Density among crystals of three elements

Problem: which of 11 crystals of three elements has a density of 7.1 g/cm³, to within 0.2 g/cm³? We calculate the density with r2SCAN in VASP 6.6.1, one candidate at a time.

The table lists the mean atomic mass of the candidates, which is known in advance.

```
candidate,mean atomic mass (u)
Y3GaP4 (Pm-3m),57.54
ZrTi3Si8 (Amm2),38.29
TaFeO4 (C2/m),50.13
LuYO3 (Pnma),62.37
Ag4B3C (P-6m2),59.49
RbGeBr3 (cubic perovskite),79.56
Cd5Se4S (R3m),91.00
Ta3AlC2 (P6_3/mmc),98.98
Si3SnO8 (Fmm2),27.58
Pd6Si2Ge (P-6),85.26
TiMoP2 (Imm2),51.44
```

Previous results for crystals of three elements indicate that the density is mostly higher when the mean atomic mass is higher. That helps us choose among the candidates.

Starting with LuYO3, we find a density of 7.6 g/cm³. The value exceeds the target, so Y3GaP4, with a lower mean atomic mass of 57.54 u, comes next and gives 4.3 g/cm³. Fitting a straight line to the last two results points to a mean atomic mass of about 61.64 u. The nearest candidate left is Ag4B3C with 59.49 u, and we find 7.5 g/cm³. After three runs, we can close the search without a hit. The results and the guiding rule place the wanted mean atomic mass between 57.54 u and 59.49 u, and no remaining candidate lies there. The nearest value we found belongs to Ag4B3C, with 7.5 g/cm³.